Among 14 crystals of space group Fm-3m, the search looks for a volume per atom of 15.10 Å³, within 1.00 Å³. Each candidate receives its own calculation with SevenNet-l3i5 in SevenNet. The following table lists the mean atomic mass of each candidate, which is already known.

```
candidate  mean atomic mass (u)
Ba2ZrHfO6                  64.0
TaRuSn2O6                  61.5
Si3Sn                      50.7
Cs2ReCl6                   73.9
HfTiBr6                    88.2
NaSr2LiH6                  21.1
Ba2TiTaO6                  59.9
RbKCd2F6                   46.3
CsTlCl3                    88.7
BaSrZr2O6                  50.3
Cs2HfCl6                   73.0
LaAl2BiO6                  49.8
SrTa2PbO6                  75.3
Cs2NaBiF6                  61.2
```

The search relies on a trend from earlier results for crystals of space group Fm-3m: where the mean atomic mass is higher, the volume per atom is mostly larger as well.

1. Starting with LaAl2BiO6, the search obtains 11.00 Å³.
2. Since the value lies below the target, the search picks Ba2TiTaO6, whose mean atomic mass of 59.9 u is higher. It gives 13.74 Å³.
3. The last two results, joined by a straight line, point to a mean atomic mass of about 64.9 u. Ba2ZrHfO6 (64.0 u) lies nearest and gives 15.13 Å³.

This crystal meets the target of 15.10 Å³, so no further candidate follows.